The goal is an in-plane stress of −3.536 GPa for AlF3 (ReO3 type), within 0.700 GPa. We look for the biaxial strain in the (001) plane that gives it. The runs use WC in SIESTA 5.4.2. The catch is that runs exist for -2, -1, +1 and +2 % and for nothing in between.

Start with +1 %. The value comes out at 3.144 GPa.

The value came out too high. What we know is that more stretching needs more tensile stress. So −2 % is the sensible next step. It gives −7.696 GPa.

Use the last two points for a linear estimate. That gives about −0.8 %. The available setting nearest to it is −1 %, with −3.582 GPa.

This meets the target −3.536 GPa within the tolerance. No more runs are needed.

All the runs are collected in the table that follows. The order is the order in which they were made.

| strain (%) | in-plane stress (GPa) |
|---|---|
| 1 | 3.144 |
| −2 | −7.696 |
| −1 | −3.582 |